### Finding the thickness of a film with (110) faces that gives BN (zinc blende) a chosen surface energy

At which thickness of a film with (110) faces does the surface energy of BN (zinc blende) come to 3.155 J/m²? The tolerance is 0.003 J/m². To answer this, I ran PBEsol calculations in GPAW. The set of possible settings is 5.1, 7.6, 10.2 and 12.7 Å, and no others can be run.

I started at 5.1 Å. This gives 3.064 J/m².

The first result, taken at the outermost setting, was under the target. The search can only move one way from there, so 7.6 Å followed, giving 3.154 J/m². This is within the tolerance. The search is complete.